Finding the strain along [001] under uniaxial stress that gives ThOs2Si2 (I4/mmm) a chosen mean nearest-neighbour distance

r2SCAN calculations in VASP are used to find the strain along [001] under uniaxial stress at which the mean nearest-neighbour distance of ThOs2Si2 (I4/mmm) equals 2.5762 Å to within 0.0001 Å. Runs are available at -1.5, 0, +1.5 and +3 % and at no other settings.

A first calculation at +1.5 % returns 2.5758 Å.

The value obtained so far is too low. Since stretching a crystal usually moves its atoms apart, the next run uses +3 %, which gives 2.5761 Å. This is within the tolerance, so the search is complete.